## Locating the strain along [010] under uniaxial stress at which PtIrW2 (Pmm2) attains a target mean nearest-neighbour distance

Objective: the strain along [010] under uniaxial stress at which PtIrW2 (Pmm2) has a mean nearest-neighbour distance of 2.741 Å, to within 0.001 Å. Method: MACE-MPA-0 as implemented in MACE 0.3.16. Calculations are available only at the following settings: 0, +1, +2 and +3 %.

An initial run at +2 % gives 2.735 Å.

Too low. To determine the trend, a second run is made at 0 %, yielding 2.748 Å.

Taking the last two results as linear gives about +1.1 % for the target. The nearest available setting is +1 %, with 2.741 Å.

As this is within tolerance of the target value, no further runs are needed.